Search for the pressure at which TiNbAlRu (F-43m) reaches a set change in volume per atom

The question is at which pressure the change in volume per atom of TiNbAlRu (F-43m) reaches -2.198 %, within 0.300 %. I answer it with PBE calculations in Quantum ESPRESSO 7.5. I can run the calculations only at the following settings: 2.5, 5, 7.5 and 10 GPa.

The first run, at 2.5 GPa, gives -1.417 %. 7.5 GPa is my second choice: the first run sat at one end of the available settings and returned a value that was too high, so the remaining options all lie on one side. The run with 7.5 GPa gives -4.029 %. The linear estimate from the last two runs is about 4.0 GPa. The closest setting is 5 GPa. It gives -2.766 %. The search ends without a match. Neighbouring settings 2.5 GPa and 5 GPa bracket the target of -2.198 %, yet both results stay outside the tolerance. I record 5 GPa as the closest, with -2.766 %, and note that linear interpolation puts the target at about 3.9 GPa.